This search uses r2SCAN in VASP 6.6.1 to find out at which biaxial strain in the (010) plane the mean nearest-neighbour distance of PbZrO3 (Amm2) comes to 2.105 Å, within 0.001 Å. Runs can be done only at -1.6, -0.8, 0, +0.8 and +1.6 %, and at no other settings.

The search opens with a run at -0.8 %. The result is 2.098 Å. The value so far is too low. Since stretching a crystal usually moves its atoms apart, the next run uses 0 %, which gives 2.101 Å. The last two runs, joined by a straight line, suggest about +1.07 %. At +0.8 %, the nearest setting on offer, the result is 2.105 Å. This is close enough to 2.105 Å, and the search ends.